At what biaxial strain in the (0001) plane does Al2Cu (P-3m1) reach a Fermi velocity of 10.91 ×10⁵ m/s, within 0.03 ×10⁵ m/s? I worked it out with r2SCAN calculations in VASP. I can only run the calculations at -2, -1, 0 and +1 %, so the answer has to come from one of those settings.

I started at −1 % and got 11.11 ×10⁵ m/s.

This is above the target, but one run isn't enough to know where to go, so the second run was at 0 %, giving 10.92 ×10⁵ m/s. Since this is within the tolerance, I ended the search here.